**Finding the strain along [1-100] under uniaxial stress that gives MoN (NiAs type) a chosen density**

At which strain along [1-100] under uniaxial stress does the density of MoN (NiAs type) equal 9.15 g/cm³, within 0.01 g/cm³? Calculations with PBE in the unnamed code settle it. Only -4.5, -3, -1.5 and 0 % can be used. Other settings are not available for runs.

The opening run uses 0 %. It yields 9.07 g/cm³.

So far the result is too low. Since stretching a crystal usually lowers its density, the search moves to -1.5 %. That run gives 9.15 g/cm³.

The result meets the target of 9.15 g/cm³ within the tolerance. The search stops after two runs.